In this exercise, we look for the biaxial strain in the (001) plane at which BiS2 (C2/m) has a band gap of 1.036 eV, to within 0.004 eV. The calculations use PBE+D3(BJ) in VASP. You can only run the calculation at the following settings: -2, -1, 0, +1 and +2 %.

Our first run is at 0 %. The result is 0.995 eV. Too low so far. Since one run says nothing about the direction, we add a run at −1 %. It gives 0.956 eV.

Fitting a straight line through the last two runs gives about +1.1 % for the target. The next run is therefore at +1 %, the nearest available setting, and gives 1.028 eV. We are closer now, but still short of the target. Going further to +2 % gives 1.049 eV. No setting reaches the target. The neighbouring settings +1 % and +2 % give results on either side of 1.036 eV, but neither is within the tolerance. The closest is +1 %, with 1.028 eV. A straight line between the two results reaches 1.036 eV at about +1.4 %.